Among 10 crystals that contain magnesium, a crystal with an elastic constant C12 of 105.5 GPa, within 2.0 GPa, is sought. Each candidate is calculated in turn with PET-MAD-S 1.6 using UPET 0.3.1. Earlier calculations give the following values of volume per atom for the candidates.

```
candidate     structure  volume per atom (Å³)
Mg2SnPCl3        P4/mmm                 22.79
Mg5Hg3SeS7         P3m1                 24.42
Li2MgCd        P6_3/mmc                 21.04
Li6MgCl8          Fm-3m                 18.08
MgSnN2              R3m                 14.11
MgCd2AsP           P3m1                 21.53
Mg4Hg2Te3Se3       P3m1                 30.74
MgGeN2              R3m                 11.94
MgSn2As2           R-3m                 24.20
Mg4Sb2O9          P-3c1                 10.80
```

In earlier results for crystals that contain magnesium, the elastic constant C12 is mostly lower when the volume per atom is larger. This relation is used to select the next candidate.

The search starts with Mg5Hg3SeS7, which gives 47.5 GPa. The result is too low. The next candidate, MgGeN2, has a smaller volume per atom (11.94 Å³) and gives 85.2 GPa. The value lies below the target, so Mg4Sb2O9, whose volume per atom is smaller at 10.80 Å³, is calculated next. It gives 105.2 GPa. This lies inside the tolerance, which identifies this crystal as the one sought.